One at a time, 12 crystals of three elements are calculated with HSE06 in VASP until one shows a band gap of 3.260 eV, within 0.100 eV.

The table below summarises the mean nearest-neighbour distance of the candidates, known from earlier calculations.

<table>
<tr><th>candidate</th><th>structure</th><th>mean nearest-neighbour distance (Å)</th></tr>
<tr><td>ScAl3N4</td><td>P3m1</td><td>1.910</td></tr>
<tr><td>Ba8S7O</td><td>P-3m1</td><td>3.054</td></tr>
<tr><td>CaHfN2</td><td>P4/nmm</td><td>2.109</td></tr>
<tr><td>Sr2CaSe3</td><td>P-3m1</td><td>3.065</td></tr>
<tr><td>PtIrSi</td><td>half-Heusler</td><td>2.435</td></tr>
<tr><td>PbTiO3</td><td>P4mm</td><td>1.970</td></tr>
<tr><td>Be8S7O</td><td>Imm2</td><td>1.950</td></tr>
<tr><td>Zr3HfO8</td><td>I-42m</td><td>2.063</td></tr>
<tr><td>ZrTiO4</td><td>Pmma</td><td>1.978</td></tr>
<tr><td>Ba4SO3</td><td>Cmce</td><td>2.671</td></tr>
<tr><td>ZnSnAs2</td><td>I-42d</td><td>2.516</td></tr>
<tr><td>CuBS2</td><td>I-42d</td><td>2.025</td></tr>
</table>

Among crystals of three elements, a larger mean nearest-neighbour distance has mostly gone with a smaller band gap in earlier results, and this guides the search.

For Sr2CaSe3, the first candidate, the result is 3.053 eV.

Too low a result calls for a smaller mean nearest-neighbour distance, and Ba8S7O, with 3.054 Å, gives 2.761 eV.

Against expectation, Ba8S7O led away from the target, so factors besides the mean nearest-neighbour distance matter. The search continues nonetheless. Since the result is too low, the next candidate has a smaller mean nearest-neighbour distance. This is Ba4SO3, at 2.671 Å, and it gives 3.212 eV.

The crystal thus meets the target within the tolerance, and the search ended.